Find one of 11 films with (110) faces that contain phosphorus whose electron affinity is 4.658 eV, within 0.060 eV. You compute the candidates one after another using PBE0@PBE in GPAW. You start from structures that were already relaxed with PBEsol.

We start from known values. The next table gives the band gap of each candidate from earlier work.

\begin{tabular}{lrrr}
\hline
candidate & crystal structure & film & band gap (eV) \\
\hline
In2AsP(110) & – & 9 Å, P at the surface & 2.131 \\
ZnGeP2(110) & I-42d & 7.7 Å & 1.975 \\
InP(110) & zinc blende & 10.4 Å & 2.291 \\
ZnSnP2(110) & I-42d & 6.0 Å & 1.307 \\
In2PN(110) & – & 8 Å, N at the surface & 0.844 \\
AlP(110) & zinc blende & 5.8 Å & 1.711 \\
GaInP2(110) & Pmn2\_1 & 10.7 Å & 2.403 \\
In2SbP(110) & – & 8 Å, Sb at the surface & 1.740 \\
AlGaInSb2P(110) & C222\_1 & 17.2 Å & 1.921 \\
GaP(110) & zinc blende & 17.3 Å & 2.354 \\
Ga5As2P3(110) & – & 10 Å, As at the surface & 2.054 \\
\hline
\end{tabular}

For films with (110) faces that contain phosphorus, previous calculations show that band gap and electron affinity mostly move in opposite directions. A larger band gap thus points to a smaller electron affinity, and we choose accordingly.

1. For GaP(110), the first candidate, you obtain 3.723 eV.
2. Since the value falls short of the target, AlP(110) comes next, with a smaller band gap of 1.711 eV. It gives 4.705 eV.

That matches the target of 4.658 eV, and the search ends after two runs.